### The band gap of LiAlSn2O6 (R3) as a function of biaxial strain in the (0001) plane

This brief looks for the biaxial strain in the (0001) plane at which LiAlSn2O6 (R3) has a band gap of 2.816 eV, to within 0.030 eV. The calculations use r2SCAN and are run with VASP 6.6.1. All geometries had been relaxed with PBEsol prior to the calculations reported here. For reference, the available settings are -1.2, 0, +1.2 and +2.4 %, and no others.

We begin at 0 %, which gives 3.178 eV.

This is too high. One run does not show which way to go, so a second run is made at +1.2 %. It gives 3.004 eV.

The last two points define a straight line that meets the target at about +2.5 %. At +2.4 %, the closest available setting, the value is 2.807 eV.

That is close enough to the target of 2.816 eV, and the search stops here.